Crystals that contain lithium: matching a target mean nearest-neighbour distance

The task is to find which of 13 crystals that contain lithium has a mean nearest-neighbour distance of 1.979 Å, within 0.030 Å. The mean nearest-neighbour distance is calculated for one candidate at a time, with LDA in GPAW.

Each candidate's mean atomic mass is given in the following table.

\begin{tabular}{lrr}
\hline
candidate & structure & mean atomic mass (u) \\
\hline
LiMgAgSn & F-43m & 64.46 \\
Li2CuBi & Heusler & 71.60 \\
LiAlCu2 & Heusler & 40.25 \\
NaLiSe & P4/nmm & 36.30 \\
LiMgAs & half-Heusler & 35.39 \\
Li3Ga & Fm-3m & 22.64 \\
LiIn2Pd & Heusler & 85.75 \\
Li2H & CdI2 type & 4.96 \\
Li2AgSb & Heusler & 60.88 \\
Li6Zn2Pt6GeSn & Fmm2 & 95.89 \\
CaLiF3 & cubic perovskite & 20.80 \\
LiAlPCl & R3m & 25.09 \\
Li2AlGaTe4 & I-4 & 77.62 \\
\hline
\end{tabular}

Earlier results cover crystals that contain lithium. In them, a larger mean nearest-neighbour distance usually accompanies a higher mean atomic mass. That trend guides which candidate comes next. First candidate: LiMgAs. The calculation gives 2.635 Å. That is too high. The next candidate has a lower mean atomic mass. It is Li2H, with a mean atomic mass of 4.96 u. It gives 1.978 Å. This is the crystal sought. The search is complete.